Among 14 crystals that contain lithium, we look for a Debye temperature of 270.1 K within 20.0 K, running PBEsol calculations in the unnamed code for one candidate at a time.

Earlier calculations provide the volume per atom of each candidate, listed below.

| candidate | structure | volume per atom (Å³) |
|---|---|---|
| K2Li3TlI3Br3 | Cm | 30.00 |
| Li3TaSe3S | R3m | 29.20 |
| Na2LiTaSe3S | Cm | 38.24 |
| LiBiPCl | Pmn2_1 | 22.88 |
| Li2NbBiO6 | R-3 | 11.20 |
| Li2PbO2 | P2_12_12_1 | 13.28 |
| LiAl2AgSe4 | I-4 | 23.43 |
| LiGaSeS | I2_12_12_1 | 21.25 |
| LiInTe2 | I-42d | 32.39 |
| Li2NbVO6 | R-3 | 9.80 |
| Li2TaNbO6 | R3 | 10.51 |
| NaLi2Lu3Rh3Sb3 | Imm2 | 17.54 |
| LiTaO3 | R3c | 10.50 |
| KLi3Tl2I3Br3 | Cm | 29.84 |

The search relies on earlier results for crystals that contain lithium, in which a larger volume per atom mostly comes with a lower Debye temperature.

1. We start with K2Li3TlI3Br3, which gives 143.3 K.
2. The last value lies below the target, so the next candidate needs a smaller volume per atom. We choose LiAl2AgSe4 (23.43 Å³), which gives 238.2 K.
3. A linear estimate from the last two results suggests a volume per atom of roughly 21.22 Å³. The closest remaining candidate is LiGaSeS, with 21.25 Å³, whose calculation yielded 277.1 K.

This crystal meets the criterion, and the search closes.